This search goes through 14 crystals of four elements for a Young's modulus of 112.6 GPa, within 9.0 GPa. MACE-MPA-0 calculations in MACE 0.3.16 treat one candidate at a time. The table lists the volume per atom of each candidate, taken from earlier calculations.

| candidate | structure | volume per atom (Å³) |
|---|---|---|
| Sr2TiSnO6 | Fm-3m | 13.00 |
| HfGeSn2O8 | Cmm2 | 11.82 |
| Mn2CoNi12Pt | I4/mmm | 11.53 |
| Na2LiTlTe3 | P4/mmm | 34.98 |
| NaLiMn2S4 | Pm | 21.91 |
| AgSnBO4 | I-4 | 13.91 |
| LaZnNiSi | Cmmm | 19.10 |
| Sc2HfPbO6 | Pmn2_1 | 12.75 |
| HfCdSi2O7 | C2 | 12.61 |
| ZrHfCN | P2_1/m | 12.27 |
| MgAlNi6C2 | P4/mmm | 10.88 |
| Fe7Co3NiPd3 | P4mm | 12.72 |
| MnSiCO | Cm | 11.90 |
| Ba3ZrHfO7 | I4mm | 16.46 |

The choice is guided by earlier results for crystals of four elements: where the volume per atom is larger, the Young's modulus is mostly lower.

Starting with ZrHfCN gives 431.0 GPa. The last result is too high. A larger volume per atom points to Na2LiTlTe3 (34.98 Å³), which gives 22.1 GPa. That is too low, so the next candidate has a smaller volume per atom: NaLiMn2S4, at 21.91 Å³. It gives 18.1 GPa. The result for NaLiMn2S4 moved away from the target, against the rule of thumb. So the volume per atom is not all that counts. The search continues. Since the value is too low, Ba3ZrHfO7 is tried next for its smaller volume per atom of 16.46 Å³. It gives 166.2 GPa. By a straight line through the two latest results, the target lies near a volume per atom of 18.43 Å³. LaZnNiSi, at 19.10 Å³, is nearest and gives 106.5 GPa. This is the crystal that was looked for, so the search ends.